The aim is to find which of 10 crystals that contain carbon has a bulk modulus of 44.98 GPa, within 9.00 GPa. The bulk modulus is calculated with MACE-MPA-0 in MACE, one candidate at a time. Earlier calculations give the formation energy of each candidate, as listed in the following table.

```
candidate   structure  formation energy (eV/atom)
Zr8Al2C3N3      P-3m1                     −1.1142
HfTi6C2N5         R3m                     −1.5334
TaNbC2           C2/m                     −0.5966
Ti2CrCN2         P3m1                     −1.1480
CaPCN             R3m                     −0.4587
Si3GeSnC3        Pmm2                      0.2029
Zr3C2N         P6_322                     −1.0871
Nb4AlCdC2       P-6m2                     −0.4569
Ti5NbC3N3        P3m1                     −1.2716
HfTa2C3         P-3m1                     −0.8156
```

Among crystals that contain carbon, a higher formation energy has mostly gone with a lower bulk modulus in earlier results, and the search makes use of this. The search begins with Zr3C2N, and the calculation gives 223.51 GPa. Because the last result is too high, the search moves to a crystal with a higher formation energy, namely CaPCN (−0.4587 eV/atom). The result is 42.00 GPa. That result is within the tolerance, so this is the crystal that was sought.